The question is at which strain along [1-100] under uniaxial stress the volume per atom of GeSn2Te3 (P-3m1) reaches 28.44 Å³, within 0.02 Å³. We answer it with LDA calculations in GPAW. For this question, the choice is limited to -1.2, 0, +1.2 and +2.4 %, since those are the only settings at which runs are possible.

The first run, at 0 %, gives 28.33 Å³. At this point the result is too low. It is known that stretching a crystal usually gives it more volume. Following that, the next run uses +1.2 %, and the value there is 28.43 Å³. That result is close enough to the target, and the search ends.